We want to find the pressure that brings the density of TiCoSb (half-Heusler) to 8.268 g/cm³, with a tolerance of 0.020 g/cm³, using LDA calculations in ABINIT. In this exercise the calculations can be carried out only at the settings 0, 2, 4 and 8 GPa, so the answer must be chosen from among these values.

Starting at 2 GPa, we find 8.007 g/cm³.

At this stage the value is too low. It is known that pressure raises the density, and so the setting 4 GPa should bring the value closer to the target. The run gives 8.095 g/cm³.

From a linear estimate through the last two runs, the target should lie near 7.9 GPa. The closest setting on offer is 8 GPa, which gives 8.264 g/cm³.

This falls within the tolerance, and with it the search ends after three runs in all.